The task is to find, among 11 crystals that contain fluorine, one whose mean nearest-neighbour distance equals 2.648 Å within 0.020 Å. Each candidate is calculated in turn with GPAW at the PBE level.

For each candidate, the mean atomic mass is available in advance, as shown below.

| candidate | structure | mean atomic mass (u) |
|---|---|---|
| MnF2 | P4_2/mnm | 31 |
| TiTl3F6 | Fm-3m | 77 |
| Cs4KF5 | C2/m | 67 |
| Sr2NF | R-3m | 52 |
| CrCuF4 | Cmmm | 32 |
| Cs2ZrZn3F12 | R-3m | 43 |
| KAlAgF5 | Pmmm | 34 |
| BaSrF4 | P4/mmm | 50 |
| BaZrO2F2 | R3m | 50 |
| KMgF3 | cubic perovskite | 24 |
| HfZnF6 | Fm-3m | 45 |

For crystals that contain fluorine, a larger mean nearest-neighbour distance has mostly been found together with a higher mean atomic mass in earlier results, and candidates are chosen on this basis. A first calculation is made for BaSrF4, giving 2.596 Å. Since the result is too low, a higher mean atomic mass is required. The candidate Sr2NF (52 u) gives 2.636 Å. The crystal looked for is thus identified, its result matching the target of 2.648 Å.